Search among crystals of space group Cmmm for a given mean nearest-neighbour distance

Which of 10 crystals of space group Cmmm has a mean nearest-neighbour distance of 2.044 Å, within 0.040 Å? Candidates are calculated one at a time with PET-MAD-S 1.6 in UPET 0.3.1. The mean atomic mass of each candidate is already known:

```
candidate   mean atomic mass (u)
In4Br3Cl                      92
Hf3TiN4                       80
ZnHgF4                        57
TaNb3W4                      149
Zr3HfC2N2                     63
TiWC                          81
Zr3HfN4                       64
NbPSe4                        73
Pb4Te3S                      155
Zr2HfPb3S9                    85
```

The choice is guided by earlier results for crystals of space group Cmmm: a higher mean atomic mass there mostly comes with a larger mean nearest-neighbour distance. Pb4Te3S comes first and gives 3.105 Å. The result lies above the target, so the search moves to a lower mean atomic mass. Zr3HfN4, at 64 u, gives 2.276 Å. This is too high, so the next candidate has a lower mean atomic mass: ZnHgF4, with 57 u. It gives 2.064 Å. This is the crystal being looked for. The search ends after three runs.